**Finding a crystal with a target minimum direct gap among crystals of space group I-4m2**

We search among 13 crystals of space group I-4m2 for a crystal with a minimum direct gap of 1.99 eV, within 0.10 eV. We calculate the minimum direct gap for one candidate at a time with B3LYP in VASP. The geometries stem from an earlier relaxation at the PBE level.

All candidates come with a known mean atomic mass, given in the following table.

```
candidate,mean atomic mass (u)
In5As2P3,82
Ga5As2P3,59
Zn4SnS5,54
Zn4CdS5,53
Al5As2P3,38
Ti2CO2,28
Cd3Te2S,104
Zn4HgS5,62
LaTi2TaO8,45
Zn4CdTe5,101
LaTaGe2O8,49
Zn4PbS5,63
Zr2TiSiO8,32
```

The choice of candidates follows a trend seen in earlier results for crystals of space group I-4m2. In these, a higher mean atomic mass usually comes with a smaller minimum direct gap.

1. The search begins with LaTaGe2O8, which yields 5.00 eV.
2. To bring the value down, we move to Cd3Te2S, which has a higher mean atomic mass (104 u). Its result is 1.57 eV.
3. A straight line through the last two results puts the target at a mean atomic mass of about 97 u. Of the remaining candidates, Zn4CdTe5 comes closest (101 u) and gives 1.92 eV.

The value matches the target of 1.99 eV within the tolerance, so this crystal ends the search after three runs.